To establish the number of layers at which the electron affinity of WS2 (P6_3/mmc) equaled 4.21 eV to within 0.02 eV, a series of LDA calculations was run in Quantum ESPRESSO. The calculations were carried out on structures relaxed with PBE+D3(BJ). Only the settings 1, 2, 3 and 4 layers were available for the calculations.

A first calculation was performed at 4 layers and yielded 4.35 eV. An extreme setting was used first, and its result was too high. This left settings on one side only. Of these, 2 layers was calculated next, with a result of 4.21 eV. The result was accordingly accepted as matching the target of 4.21 eV, and the search was stopped.